Which of 12 crystals of space group R-3 has a Young's modulus of 105 GPa, within 4 GPa? The Young's modulus is calculated with MACE-MPA-0 in MACE 0.3.16, one candidate at a time.

Previous calculations supply the volume per atom for all candidates. They are collected in the following table.

| candidate | volume per atom (Å³) |
|---|---|
| Na6CuAgO4 | 15.811 |
| Li2NbOsO6 | 10.826 |
| GaInO3 | 11.540 |
| PdPt3Te8 | 25.156 |
| TiCdB2O6 | 10.462 |
| Sr2LaRuO6 | 15.121 |
| Li16Nb2P8O | 16.045 |
| La4Zr3O12 | 14.108 |
| La2TiSnO6 | 14.756 |
| V6Mo | 13.701 |
| La2AlBiO6 | 14.025 |
| SnPbBi2O6 | 17.078 |

Earlier results for crystals of space group R-3 show that those with a larger volume per atom mostly have a lower Young's modulus. This guides the choice of the next candidate.

We start with Li16Nb2P8O and obtain 74 GPa. This is too low, so the next candidate has a smaller volume per atom: V6Mo, at 13.701 Å³. It gives 106 GPa. The match is within the tolerance, so the search over crystals is complete.